The aim is to find, among 11 crystals of space group P4/mmm that contain oxygen, a crystal whose elastic constant C12 is 164.1 GPa within 5.0 GPa. We use rigid-ion Morse in LAMMPS and calculate one candidate at a time. From earlier calculations, the candidates have the following mean nearest-neighbour distances.

```
candidate    mean nearest-neighbour distance (Å)
Ca3ZrTi2O9                                2.1014
Ba3ZrSn2O9                                2.2382
BaSr2Zr3O9                                2.2551
BaSr2Ge3O9                                2.0783
CaZrAl2O6                                 1.9711
BaZrAl2O6                                 2.0027
Mg3ZnO4                                   2.0994
Ba4CaSn5O15                               2.2138
Ca2ZrSnO6                                 2.1895
SrZrAl2O6                                 1.9900
Ba2CaTi3O9                                2.1221
```

In earlier results for crystals of space group P4/mmm that contain oxygen, a larger mean nearest-neighbour distance usually came with a lower elastic constant C12. The search makes use of this.

1. We start with Ba2CaTi3O9, which gives 135.5 GPa.
2. The result is below the target. Next is Mg3ZnO4, with a smaller mean nearest-neighbour distance of 2.0994 Å, which gives 94.9 GPa.
3. With Mg3ZnO4, we moved away from the target, which the rule of thumb did not predict. The mean nearest-neighbour distance alone does not decide the outcome. The search continues. We need a higher value, so we choose CaZrAl2O6 with its smaller mean nearest-neighbour distance of 1.9711 Å. It gives 192.8 GPa.
4. Linear estimation from the last two results points to a mean nearest-neighbour distance of about 2.0087 Å. Next is BaZrAl2O6, closest at 2.0027 Å, giving 232.1 GPa.
5. The rule of thumb fails for BaZrAl2O6, whose result lies further from the target. So the mean nearest-neighbour distance is only part of the story, and we go on. We need a lower value, so we choose BaSr2Ge3O9 with its larger mean nearest-neighbour distance of 2.0783 Å. It gives 161.3 GPa.

This crystal is the one we were looking for.